**The density of BaSrTi2O6 (P4/mmm) as a function of pressure**

The goal is a density of 5.545 g/cm³ for BaSrTi2O6 (P4/mmm), within 0.020 g/cm³. We vary the pressure and calculate with PBE in VASP. Calculations are available only at 0, 3, 6 and 12 GPa.

We start at 0 GPa. This gives 5.456 g/cm³.

Because pressure raises the density, a result that is too low points to 3 GPa. That setting gives 5.553 g/cm³. The result lies within the tolerance. The search ends after two runs.